Our aim is a maximum zone-centre phonon frequency without LO shift of 552.81 cm⁻¹ for NbC (rock salt), within 1.00 cm⁻¹. The setting to vary is the pressure, and each run is a PBEsol calculation in Quantum ESPRESSO 7.5. Runs can be done at 0, 2, 4 and 6 GPa, but not at any setting in between or beyond.

At 0 GPa, the first result is 542.62 cm⁻¹.

The first run used the setting at one end of the range, and its value came out too low. That leaves only settings on one side, so the next run uses 2 GPa. It gives 549.25 cm⁻¹.

From a straight line through the two latest results, the target should be reached at about 3.1 GPa. Running at 4 GPa, the nearest option, gives 555.72 cm⁻¹.

No setting hits the target. The target of 552.81 cm⁻¹ lies between the results for 2 GPa and 4 GPa, which are neighbouring settings, but neither is close enough. The nearest is 4 GPa with 555.72 cm⁻¹. A straight line between the two results reaches the target at about 3.1 GPa.

The runs discussed so far are summarised below in the order they were done.

| pressure (GPa) | max. phonon at Γ, no LO shift (cm⁻¹) |
|---|---|
| 0 | 542.62 |
| 2 | 549.25 |
| 4 | 555.72 |